Using the unnamed code with PBEsol, we search for the pressure that brings the mean nearest-neighbour distance of LaH2 (fluorite) to 2.3696 Å within 0.0050 Å. The accessible settings are restricted to 0, 2.5, 5 and 10 GPa.

The first run, at 0 GPa, gives 2.4228 Å. The current value is too high, and pressure usually brings the atoms closer together. The search therefore moves to 5 GPa, with 2.3697 Å. This is within tolerance, and the search ends.